For Ni3Si (Cu3Au type), the pressure is varied until the calculated lattice parameter a equals 3.4525 Å within 0.0020 Å. All runs use r2SCAN in VASP. Calculations are available only at the settings 0, 2.5, 5 and 10 GPa.

The search begins at 0 GPa, where the result is 3.4653 Å. It is established that pressure usually shortens the lattice parameters. Since the value so far is too high, the search moved to 5 GPa, where the calculation gave 3.4421 Å.

A straight line through the last two runs reaches the target at about 2.8 GPa. The nearest available setting is 2.5 GPa, which gives 3.4534 Å. This meets the target of 3.4525 Å within the tolerance, and the search concludes after three runs.